The aim is a lattice parameter a of 3.5751 Å for ZrPtS4 (P3m1), within 0.0030 Å, and the setting to vary is the share of S replaced by Cl. Each run is a PBE+D3(BJ) calculation in VASP. Runs are possible at 0, 2.78, 6.25 and 25 %, and at no other settings.

The first run, at 0 %, gives 3.5880 Å. My first run used a setting at one end of the range, and the value came out too high. That leaves settings on one side only, so I try 2.78 % next, which gives 3.5836 Å.

The linear estimate from the last two runs is about 8.2 %. The nearest setting I can use is 6.25 %, and there I obtain 3.5745 Å. That meets the target 3.5751 Å within the tolerance, and I stop.

The next table gathers the runs described so far, listed in the order I ran them.

<table>
<tr><th>share replaced (%)</th><th>a (Å)</th></tr>
<tr><td>0</td><td>3.5880</td></tr>
<tr><td>2.78</td><td>3.5836</td></tr>
<tr><td>6.25</td><td>3.5745</td></tr>
</table>